The question is at which biaxial strain in the (001) plane the strain normal to the plane of WMo (Cmmm) reaches 0.88 %, within 0.20 %, and PBEsol calculations in VASP 6.6.1 are used to find it. Only -2, -1, +1 and +2 % are available as settings for the runs.

The search begins at +2 %, which gives -1.85 %. The value so far is too low, and since a crystal that is stretched in a plane usually gets thinner across it, the next setting to try is -1 %, which gives 0.97 %. This is close enough to the target of 0.88 %, and the search ends after two runs.